# A search among crystals of space group Amm2 for a target transverse speed of sound

Calculations with MACE-MPA-0 in MACE 0.3.16 are used to find, among 9 crystals of space group Amm2, a crystal with a transverse speed of sound of 3.18 km/s, within 0.08 km/s. The candidates are treated one at a time.

Values of the volume per atom, obtained in earlier calculations, are available for all candidates and are given below.

```
candidate      volume per atom (Å³)
Zr3TiN4O2                     17.22
Mn5ZnIr2                      12.89
Al3NiCuRu3                    13.13
La2Zn3Pt3                     20.69
SnPbBiSbCl2O4                 19.91
SrSc4PbO8                     13.10
Ni2PdPtRu2Si3                 12.91
Hf3Ta5N8                      10.99
MgZrHfO5                      13.82
```

In selecting candidates, use is made of the observation, based on earlier results for crystals of space group Amm2, that a larger volume per atom is mostly associated with a lower transverse speed of sound.

For Al3NiCuRu3, the first crystal considered, the transverse speed of sound comes out as 3.45 km/s.

The result is above the target, which points to a crystal with a larger volume per atom. For Zr3TiN4O2, with a volume per atom of 17.22 Å³, the value obtained is 2.38 km/s.

A linear estimate from the last two results puts the target near a volume per atom of 14.16 Å³. The closest remaining candidate is MgZrHfO5 (13.82 Å³), which yields 3.19 km/s.

The result matches the target of 3.18 km/s within the tolerance, so this crystal is identified as the one sought.